Target: a volume per atom of 8.505 Å³, within 1.000 Å³. The candidates are 8 crystals with the cubic perovskite structure. We run r2SCAN calculations in VASP 6.6.1, one crystal after another.

We list the mean atomic mass of each candidate, which is already known.

```
candidate	mean atomic mass (u)
BaSiO3	42.7
LaNiO3	49.1
YBO3	29.5
AgHgH3	62.3
RbPbCl3	79.8
KPbCl3	70.5
CsNiF3	49.7
CsPbCl3	89.3
```

Earlier results for crystals with the cubic perovskite structure show a trend. Those with a higher mean atomic mass mostly have a larger volume per atom. We use this to guide the choice.

1. Candidate 1 is BaSiO3. It gives 10.898 Å³.
2. The result is above the target. The next candidate should have a lower mean atomic mass. We take YBO3, whose mean atomic mass is 29.5 u, and get 8.296 Å³.

The result is close enough to the target. So this crystal is the one we wanted.